# Locating the shear strain between [11-20] and [0001] that yields a desired mean nearest-neighbour distance for ZrN (NiAs type)

At which shear strain between [11-20] and [0001] does the mean nearest-neighbour distance of ZrN (NiAs type) reach 2.278 Å, within 0.001 Å? We answer this with PBE calculations in VASP 6.6.1. Runs can be carried out only at 0, +0.75, +1.5 and +2.25 %, with no intermediate settings.

The first run, at 0 %, gives 2.299 Å.

The first run used a setting at one end of the available range and gave a value above the target, so only settings on one side remain. The next run, at +0.75 %, gives 2.292 Å.

Linear estimation from the two latest runs gives about +2.25 %. The nearest available setting is +2.25 %, which returns 2.278 Å.

This lies within the tolerance, and the search ends after three runs.